To determine which of 14 crystals that contain oxygen has a mean nearest-neighbour distance of 2.41 Å (tolerance 0.03 Å), successive PBE calculations were performed in SIESTA 5.4.2, one candidate at a time.

The following table gives the known mean atomic mass of each candidate.

| candidate | structure | mean atomic mass (u) |
|---|---|---|
| SrPbBi4O8 | Amm2 | 90 |
| Na2Bi2SO3 | Imm2 | 68 |
| BaMgSO | R3m | 52 |
| TiFeSb2O6 | Pmm2 | 44 |
| CrWO6 | P4/mmm | 41 |
| Hf3SiO4 | Imm2 | 78 |
| Zn5CoO6 | P3m1 | 40 |
| LaGaO3 | cubic perovskite | 51 |
| Sr4ZrHf3O12 | P4/m | 58 |
| Na2MoSnO6 | R-3 | 36 |
| ZrSn3O8 | I-42m | 48 |
| KLaCrO4 | Cmmm | 42 |
| BaCaSeO | P4/mmm | 68 |
| LaCoO3 | Imma | 49 |

For crystals that contain oxygen, previous calculations indicate that those with a higher mean atomic mass mostly also have a larger mean nearest-neighbour distance, and the next candidate was chosen on this basis.

For the first candidate, Na2MoSnO6, the calculation gave 2.04 Å.

To raise the value, a candidate with a higher mean atomic mass was selected. Sr4ZrHf3O12, with 58 u, gave 2.20 Å.

A linear estimate based on the two latest results puts the target near a mean atomic mass of 87 u. The nearest remaining candidate is SrPbBi4O8, with 90 u, which yielded 2.41 Å.

SrPbBi4O8, at 2.41 Å, fulfils the criterion, and the search concluded after three runs.